Screening of films that contain niobium for a prescribed surface energy

Which of 10 films that contain niobium has a surface energy of 0.6 J/m², within 0.1 J/m²? Candidates are calculated one after another with PBE in VASP.

Earlier calculations give the following values of mean nearest-neighbour distance for the candidates.

```
candidate	crystal structure	film	mean nearest-neighbour distance (Å)
TaNb2C3(001)	Immm	14.3 Å	2.1872
HfNb2C3(100)	C2/m	14.4 Å	2.2046
Nb2O5(100)	C2/m	6.5 Å	1.8702
Ta2NbC3(10-10)	P-3m1	5.5 Å	2.0488
ZrNbZn2(010)	Amm2	6.3 Å	2.6273
Zr3NbC4(11-20)	R-3m	6.6 Å	2.1456
TiTaNbC3(010)	Imm2	6.7 Å	2.1471
LaNbSi2O8(100)	I-4m2	10.4 Å	1.7383
LaNbO4(001)	I4_1/a	5.9 Å	1.9503
Nb2WMo2(101)	I4/mmm	6.3 Å	2.5964
```

Earlier results for films that contain niobium show that those with a larger mean nearest-neighbour distance mostly have a higher surface energy. This is used to guide the choice of candidates.

A surface energy of 0.3 J/m² is obtained for LaNbSi2O8(100), the first candidate.

The result is too low. Nb2O5(100), whose mean nearest-neighbour distance is larger at 1.8702 Å, follows and gives 0.6 J/m².

This matches 0.6 J/m² within the tolerance, so the search is concluded with this crystal.